The question here is which pressure sets the band gap of AlInO3 (P6_3/mmc) to 4.145 eV, within 0.010 eV, and we answer it with G0W0@PBEsol calculations in VASP. The calculations start from crystal structures relaxed with PBEsol. Only the settings 0, 1.5, 3 and 4.5 GPa are open to calculation.

A first calculation at 0 GPa gives 4.097 eV. A first result below the target at the outermost setting leaves only one direction open. The search therefore turns to 3 GPa and finds 4.241 eV.

A straight line through the two latest results crosses the target near 1.0 GPa. We therefore calculate at 1.5 GPa, the nearest setting, and get 4.171 eV. The search ends without a match. Between 0 GPa and 1.5 GPa the results pass 4.145 eV, but neither is close enough. The best of them is 1.5 GPa, which gives 4.171 eV. Interpolating linearly between the two results gives roughly 1.0 GPa for the target.

All runs discussed above appear below, listed in the order in which they ran.

\begin{tabular}{lr}
\hline
pressure (GPa) & band gap (eV) \\
\hline
0 & 4.097 \\
3 & 4.241 \\
1.5 & 4.171 \\
\hline
\end{tabular}